# Crystals of space group Cm screened for minimum direct gap

The task is to find, among 10 crystals of space group Cm, one with a minimum direct gap of 0.839 eV, within 0.090 eV. Candidates are calculated one by one with PBEsol in VASP.

The formation energy of every candidate has been calculated before. These values appear in the table.

```
candidate     formation energy (eV/atom)
ScIn5N6                            -0.31
Y3AlInN5                           -1.24
MgCd2HgS4                          -0.70
AlCdAgTe3                          -0.31
Ge4Sn2Te3Se3                       -0.21
AlGa4BN6                           -0.74
GaB3P4                             -0.26
MgZn3Hg2S6                         -0.68
Al3Ga2BN6                          -1.05
Al3InSb3As                         -0.14
```

We rely on a trend seen in crystals of space group Cm. There, the minimum direct gap is mostly smaller when the formation energy is higher. The trend applies only to crystals of space group Cm.

The first candidate is AlCdAgTe3. Its minimum direct gap comes out at 0.454 eV.

Below target. We move to a lower formation energy and calculate MgZn3Hg2S6, at -0.68 eV/atom. This gives 0.898 eV.

Its result lies within the tolerance of the target value, 0.839 eV. This crystal is the one sought.